Which of 11 crystals of space group Fd-3m reaches a volume per atom of 10.71 Å³, within 0.20 Å³? To answer this, I computed the volume per atom of one candidate at a time with PBE in VASP.

For all candidates the mean atomic mass is available beforehand. I list it in the following table.

| candidate | mean atomic mass (u) |
|---|---|
| Mg8Fe4B | 33.0 |
| NiO2 | 30.2 |
| LiCd | 59.7 |
| Ta2Mn2O7 | 53.1 |
| CsSe2O6 | 43.0 |
| KAsO3 | 32.4 |
| Mn3Ni2Si | 51.7 |
| Ta2Ge2O7 | 56.3 |
| Ni5BiAs | 82.5 |
| Pb2Sb2O7 | 70.0 |
| Zn3Ni2Si | 56.9 |

Within crystals of space group Fd-3m, earlier calculations show that the volume per atom mostly rises together with the mean atomic mass, such that a higher mean atomic mass means a larger volume per atom. The search followed this trend.

1. The search opened with Ta2Ge2O7, which yielded 13.20 Å³.
2. The value exceeds the target. I therefore chose a candidate with a lower mean atomic mass, namely CsSe2O6 (43.0 u), and obtained 13.73 Å³.
3. With CsSe2O6, the value went the wrong way, despite the rule of thumb. I conclude that the mean atomic mass is not all that counts, and I continued with the remaining candidates. Since the result is above the target, the next candidate was NiO2, with a lower mean atomic mass of 30.2 u. This gave 10.61 Å³.

The crystal thus meets the criterion, and the search was complete after three runs.